This search covers 9 crystals that contain tungsten. The target density of states near the Fermi level is 0.809 states/eV per atom, within 0.040 states/eV per atom. Candidates are calculated one after the other with RPBE in GPAW 26.7.0.

Table: mean nearest-neighbour distance for each candidate, from earlier calculations.

| candidate | mean nearest-neighbour distance (Å) |
|---|---|
| WMo (R-3m) | 2.7387 |
| WGe2 (I4/mmm) | 2.7163 |
| TaWSi4 (P4/mmm) | 2.6611 |
| AgW (CsCl type) | 2.8003 |
| WMo (Cmmm) | 2.7531 |
| TaAl4W (P4/mmm) | 2.7397 |
| WC (zinc blende) | 2.0434 |
| TiW (CsCl type) | 2.7702 |
| TaWGe4 (P4/mmm) | 2.7533 |

Guide for the search: in earlier results for crystals that contain tungsten, the density of states near the Fermi level is mostly higher where the mean nearest-neighbour distance is larger.

First candidate: TaWSi4. Its density of states near the Fermi level comes out at 0.219 states/eV per atom. Too low. So the next candidate has a larger mean nearest-neighbour distance. This is AgW, at 2.8003 Å. Result: 1.314 states/eV per atom. A linear estimate places the target near a mean nearest-neighbour distance of 2.7361 Å. The next candidate is WMo (R-3m) (2.7387 Å), the closest of those remaining, with a result of 0.787 states/eV per atom. It matches 0.809 states/eV per atom within the tolerance. The search ends with this crystal.